We seek the biaxial strain in the (0001) plane at which Al2PN (P3m1) has a volume per atom of 14.46 Å³, within 0.04 Å³. The calculations use LDA in SIESTA 5.4.2. The search is limited to the settings -2, -1, 0, +1 and +2 %.

A run at −2 % comes first. It returns 14.25 Å³.

The value so far is too low. We know that stretching a crystal usually gives it more volume. The next setting is therefore 0 %. It gives 14.66 Å³.

Draw a straight line through the last two points. It meets the target near −1.0 %. At −1 %, the closest setting, we get 14.45 Å³.

This is close enough. The search is complete after three runs.